# The biaxial strain in the (111) plane at which BN (zinc blende) reaches a target volume per atom

The aim is to find the biaxial strain in the (111) plane at which the volume per atom of BN (zinc blende) reaches 5.97 Å³, to within 0.01 Å³. This is determined from calculations with r2SCAN in VASP. Runs can be carried out at -1, -0.5, 0, +0.5 and +1 %, and nowhere in between.

The initial calculation, at +1 %, returns 6.01 Å³. At this stage the result is too high. It is known that stretching a crystal usually gives it more volume, so the search moved to 0 %, which gave 5.90 Å³.

On a linear estimate from the two latest runs, the target lies near +0.64 %. The nearest setting is +0.5 %, giving 5.95 Å³. The search ends without a match. Settings +0.5 % and +1 % are neighbours whose results bracket 5.97 Å³, yet both fall outside the tolerance. Of the two, +0.5 % comes closest at 5.95 Å³. Linear interpolation puts the target at roughly +0.67 %.

For reference, the runs are summarised here in the sequence in which they were made.

| strain (%) | volume per atom (Å³) |
|---|---|
| 1 | 6.01 |
| 0 | 5.90 |
| 0.5 | 5.95 |